Which of 13 crystals of space group P4/nmm has a Young's modulus of 90 GPa, within 9 GPa? We calculate the Young's modulus one candidate at a time with PBEsol in the unnamed code. From earlier calculations, the candidates have the following values of mean nearest-neighbour distance.

```
candidate  mean nearest-neighbour distance (Å)
ThCu2Si2                                2.5228
Cr4AlGa                                 2.4354
TiWN                                    2.1305
ZrTiAg                                  2.8287
ThSbSe                                  2.9950
NiAg2Sn                                 2.6983
Ta2Ni3                                  2.5666
KLaHfO4                                 2.1592
In2SeS                                  2.7757
LaCrSbO                                 2.4922
ZrNbN2                                  2.1910
BaGa2                                   2.9191
TiV2N                                   2.1032
```

Since earlier results for crystals of space group P4/nmm mostly pair a larger mean nearest-neighbour distance with a lower Young's modulus, we choose candidates accordingly.

Starting with LaCrSbO, we obtain a Young's modulus of 106 GPa. The value is above the target. The next candidate should have a larger mean nearest-neighbour distance. ThCu2Si2 has 2.5228 Å, and it gives 179 GPa. The result for ThCu2Si2 breaks the rule of thumb, a reminder that the mean nearest-neighbour distance is not the only factor. The search continues. To bring the value down, the search moves to a larger mean nearest-neighbour distance and takes In2SeS (2.7757 Å), which gives 53 GPa. A straight line through the last two results puts the target at a mean nearest-neighbour distance of about 2.7014 Å. The closest remaining candidate is NiAg2Sn (2.6983 Å), which gives 86 GPa. That matches the target of 90 GPa, so this is the crystal sought.